## Searching crystals that contain silicon for a wanted formation energy

Question: which of these 9 crystals that contain silicon reaches a formation energy of −0.3195 eV/atom, within 0.0300 eV/atom? We answer it with PBE in the unnamed plane-wave code, one candidate per run. For each candidate, the volume per atom is known from earlier work. Here are the values.

```
candidate           volume per atom (Å³)
ZrTaMo2Si4 (Pmm2)                 15.952
Ni6Pt2Si7Ge (Pm)                  13.225
Ta3Mo5Si8 (Pmm2)                  15.347
Pt2SiGe (P2_1/m)                  16.170
PdPtRu2Si2 (P-6m2)                13.902
Ge2SiN4 (Cc)                      10.982
Si3SnPbC3 (P3m1)                  16.447
ZrHfSi2O8 (C222)                  11.621
Si4Ge3Sn (Fmm2)                   23.294
```

We use a trend from earlier results. In crystals that contain silicon, a larger volume per atom usually comes with a higher formation energy.

For Ni6Pt2Si7Ge, the first candidate, the formation energy is −0.5108 eV/atom. Too low. We move to a larger volume per atom and choose PdPtRu2Si2, whose volume per atom is 13.902 Å³. The result is −0.3101 eV/atom. With −0.3101 eV/atom, PdPtRu2Si2 meets the target. In total we made two runs.